Screening crystals of four elements for a target degree of spin polarisation near the Fermi level

The question is which of 9 crystals of four elements has a degree of spin polarisation near the Fermi level of 90.24 %, within 3.00 %. I calculate the degree of spin polarisation near the Fermi level with SCAN in GPAW, one candidate at a time. All structures used here had already been relaxed with PBE. The mean atomic mass is already known for every candidate and is listed below.

```
candidate   structure  mean atomic mass (u)
VFeCoGe         F-43m                  59.6
Mn2GaAg4Sn       R-3m                  91.2
Mn3GaFe3Bi      P-6m2                  76.4
YFe2ReSi2        Cmmm                  73.8
Mn2GaAg4Pb       R-3m                 102.3
VFeIrGe         F-43m                  92.9
Al3CoNiIr        P3m1                  65.1
Li2HfCoP2       P-4m2                  52.2
Mn2GaAg4Si       R-3m                  79.9
```

Earlier results for crystals of four elements show that those with a higher mean atomic mass mostly have a lower degree of spin polarisation near the Fermi level. This relation guides the choice among the candidates.

1. For VFeIrGe, the first candidate, I get 9.12 %.
2. That is too low, so the next candidate should have a lower mean atomic mass. I chose Li2HfCoP2, whose mean atomic mass is 52.2 u. It gives 93.90 %.
3. Linear estimate from the last two results: a mean atomic mass of about 54.0 u. Nearest remaining candidate: VFeCoGe, with 59.6 u. Result: 90.15 %.

That is within tolerance of the target, so this is the crystal the search was for.